### Choosing the strain along a shortest lattice vector under uniaxial stress for a set mean nearest-neighbour distance in ZrSnSe2S2 (single layer)

The task is to find the strain along a shortest lattice vector under uniaxial stress at which ZrSnSe2S2 (single layer) has a mean nearest-neighbour distance of 2.5793 Å, within 0.0010 Å. The calculations use PBEsol in VASP. Runs are possible only at -2, -1, 0, +1 and +2 %.

The first run is at 0 % and gives 2.5826 Å.
So far the value is too high. It is known that stretching a crystal usually moves its atoms apart. This points to -1 % as the next setting. The result is 2.5751 Å.
The settings -1 % and 0 % are neighbours. The target 2.5793 Å lies between their results. Neither result is within the tolerance. The closest is 0 %, with 2.5826 Å. A straight line between the two results reaches 2.5793 Å at about -0.4 %.